### The minimum direct gap of crystals of space group Pm and a search for a chosen value

This search asks which of 12 crystals of space group Pm reaches a minimum direct gap of 0.40 eV, within 0.04 eV. We use rev-vdW-DF2 in VASP 6.6.1 and calculate one candidate at a time. Earlier calculations already give the formation energy of each candidate, as listed in the following table.

| candidate | formation energy (eV/atom) |
|---|---|
| Ge2BiSb3Te8 | −0.1254 |
| Ge3SnO4 | −1.3024 |
| Mo4Te5Se3 | −0.3969 |
| Al8Se7S | −0.7678 |
| MoTeSe | −0.4485 |
| Ge3PbSe3S | −0.3378 |
| In8Se7S | −0.4955 |
| Mo4Te7S | −0.3348 |
| Ge8Te4Se3S | −0.1503 |
| Pb8Te2Se5S | −0.5121 |
| Ga8Se7S | −0.5838 |
| WSiP2O8 | −1.8960 |

A useful guide here comes from earlier results for crystals of space group Pm. In these, a higher formation energy is mostly found together with a smaller minimum direct gap, and we chose candidates accordingly.

The first candidate is Mo4Te5Se3, and its minimum direct gap comes out as 0.87 eV.

That is too high. The next candidate should have a higher formation energy, so we choose Ge8Te4Se3S, with −0.1503 eV/atom, and obtain 0.39 eV.

This crystal fulfils the target of 0.40 eV. It is the one we were looking for, found after two runs.